Crystals that contain magnesium: looking for a given band gap

The task is to find which of 12 crystals that contain magnesium has a band gap of 0.50 eV, within 0.10 eV. We calculate the band gap for one candidate at a time with PBE+D3(BJ) in GPAW 26.7.0. For each candidate, the formation energy is known from previous calculations:

```
candidate  structure  formation energy (eV/atom)
MgTiO3          P4mm                     -2.7460
MgB2Br8        P-3m1                     -0.7578
MgSnTeSe         R3m                     -0.3694
Mg2PI            R3m                     -0.6968
Mg2SbTe2    P6_3/mmc                     -0.2776
MgPbI2O2        Pmm2                     -1.2486
MgMnPCl          R3m                     -0.7114
MgSn5O6           Cm                     -1.4959
MgSiN2          P3m1                     -0.8975
MgHgCl4        P-4m2                     -1.2973
MgGa4CdO8      F-43m                     -1.9411
MgH2O2         P-3m1                     -1.7824
```

For crystals that contain magnesium, earlier results suggest that the formation energy and the band gap move in opposite directions: a higher formation energy mostly means a smaller band gap. The choice of candidate follows this rule. For MgSiN2, the first crystal we try, the result is 1.61 eV. That is too high, so we move to a crystal with a higher formation energy: Mg2SbTe2, at -0.2776 eV/atom. It gives 0.00 eV. Drawing a straight line through the last two points, we expect the target near a formation energy of -0.4701 eV/atom. We pick MgSnTeSe (-0.3694 eV/atom), the nearest remaining, and get 0.45 eV. This is the one we were looking for, found after three runs.